This section searches 11 crystals of space group Cm that contain sulfur for a density of 5.6 g/cm³ within 0.2 g/cm³. Each candidate is calculated in turn with PET-MAD-S 1.6 in UPET 0.3.1. The mean atomic mass of each candidate is already known and appears in the following table.

<table>
<tr><th>candidate</th><th>mean atomic mass (u)</th></tr>
<tr><td>Ti3Cr3S</td><td>47</td></tr>
<tr><td>Pt6Te5S</td><td>153</td></tr>
<tr><td>Al4Cd2Se5S3</td><td>59</td></tr>
<tr><td>ZrSnSe2S2</td><td>72</td></tr>
<tr><td>Cd4Se3S</td><td>90</td></tr>
<tr><td>Zn4Se3S</td><td>66</td></tr>
<tr><td>Cd6Te3SeS2</td><td>100</td></tr>
<tr><td>Ag2SbPS6</td><td>56</td></tr>
<tr><td>Hg4Se3S</td><td>134</td></tr>
<tr><td>TaNbW2S2O6</td><td>67</td></tr>
<tr><td>Li2Ga2Se3S</td><td>53</td></tr>
</table>

Among crystals of space group Cm that contain sulfur, a higher mean atomic mass mostly goes with a higher density, according to earlier results. The search uses this to pick the next candidate.

1. The search starts at Hg4Se3S, whose density is 7.7 g/cm³.
2. This is too high, so we turn to a crystal with a lower mean atomic mass: Cd6Te3SeS2, with 100 u, which gives 5.4 g/cm³.

The value lies within the tolerance, so this is the crystal in question and no further candidates need checking.